## Finding the strain along [100] under uniaxial stress that gives TiNbV2O8 (Pmmm) the wanted uniaxial stress

The aim here is to find the strain along [100] under uniaxial stress at which TiNbV2O8 (Pmmm) has a uniaxial stress of 2.12 GPa, within 0.40 GPa. The calculations use SevenNet-l3i5 in SevenNet 0.13.0. Keep in mind that results exist only at -1.6, -0.8, +0.8 and +1.6 %.

At +1.6 %, the first result is 3.90 GPa.

So far the result is too high. We know that more stretching needs more tensile stress, so the search moves to -0.8 %. That run gives -1.88 GPa.

Drawing a straight line through the last two results puts the target near +0.86 %. The nearest setting we can use is +0.8 %, with a result of 1.93 GPa.

That is within the tolerance, so the search stops here.